**Screening crystals of space group I4mm by formation energy**

Which of these 12 crystals of space group I4mm has a formation energy of -0.40 eV/atom, within 0.10 eV/atom? We find out by running PBE in VASP on one candidate at a time. We know the mean nearest-neighbour distance of every candidate from earlier calculations. The table shows them.

\begin{tabular}{lr}
\hline
candidate & mean nearest-neighbour distance (Å) \\
\hline
Hf2TiC2N & 2.2290 \\
TiAlIr & 2.6394 \\
Zr2V3C2N3 & 2.0712 \\
BaLaInO4 & 2.2342 \\
TiTaNbC3 & 2.1784 \\
NaYZn6P5 & 2.5578 \\
ScGaInAs3 & 2.6815 \\
HfTi2CN2 & 2.1201 \\
Zn2FeRu3Si2 & 2.5093 \\
BaTi2PbO6 & 2.0252 \\
AlCoAg & 2.5181 \\
CoNiPd & 2.5130 \\
\hline
\end{tabular}

Earlier results for crystals of space group I4mm show that those with a larger mean nearest-neighbour distance mostly have a higher formation energy. We use that to pick which candidate to try.

1. We begin with TiTaNbC3 and get -0.76 eV/atom.
2. The result is below the target, so we go for a larger mean nearest-neighbour distance. With BaLaInO4, at 2.2342 Å, we get -2.46 eV/atom.
3. The rule of thumb fails for BaLaInO4, whose result moves away from the target. We note that mean nearest-neighbour distance isn't all that counts and keep going. Since we're below the target, we try TiAlIr, with its larger mean nearest-neighbour distance of 2.6394 Å. It gives -0.73 eV/atom.
4. Too low. We move to a larger mean nearest-neighbour distance and take ScGaInAs3, whose mean nearest-neighbour distance is 2.6815 Å. It gives -0.42 eV/atom.

This crystal meets -0.40 eV/atom, and we need to look no further.